Out of 12 elemental crystals, we want one whose maximum zone-centre phonon frequency without LO shift comes to 209.60 cm⁻¹, with a tolerance of 40.00 cm⁻¹. The maximum zone-centre phonon frequency without LO shift is computed with AM05 in VASP, one candidate after another. We start from the mean nearest-neighbour distance of each candidate, which earlier calculations provide. The table shows the values.

```
candidate  structure  mean nearest-neighbour distance (Å)
Ge          P6_3/mmc                               2.4665
Y                hcp                               3.4937
C            diamond                               1.5384
Ti               hcp                               2.8429
Ge           diamond                               2.4711
Cd               hcp                               2.9456
Co               hcp                               2.4322
La               hcp                               3.6746
Sn           diamond                               2.8417
Si           diamond                               2.3542
Hf               hcp                               3.0912
B               R-3m                               1.7215
```

Among elemental crystals, a larger mean nearest-neighbour distance mostly goes with a lower maximum zone-centre phonon frequency without LO shift, according to earlier results. That helps us decide which candidate to try.

1. The first candidate is Ge (diamond), and its maximum zone-centre phonon frequency without LO shift comes out as 286.66 cm⁻¹.
2. The value is above the target, so we go to a larger mean nearest-neighbour distance. Ti, with 2.8429 Å, gives 194.00 cm⁻¹.

Its value is close enough to 209.60 cm⁻¹, which makes it the crystal we wanted. The search took two runs.